# The minimum direct gap of CaC2 (I4/mmm) as a function of biaxial strain in the (110) plane, with a search for a target value

At which biaxial strain in the (110) plane does the minimum direct gap of CaC2 (I4/mmm) reach 2.143 eV, within 0.010 eV? I answer this with WC calculations in GPAW 26.7.0. Before these calculations, the structures were relaxed with PBEsol. Runs were possible only at -3.6, -2.4, -1.2 and 0 %, so the answer is limited to these settings.

At 0 %, the first result is 2.204 eV. At the extreme setting used first, the computed value is too high. The remaining settings lie on a single side, and -1.2 % is taken next. It gives 2.139 eV. With this, the search is done. The result is within the tolerance, and it took two runs. By interpolation between the runs, the value would be exactly 2.143 eV at about -1.13 %.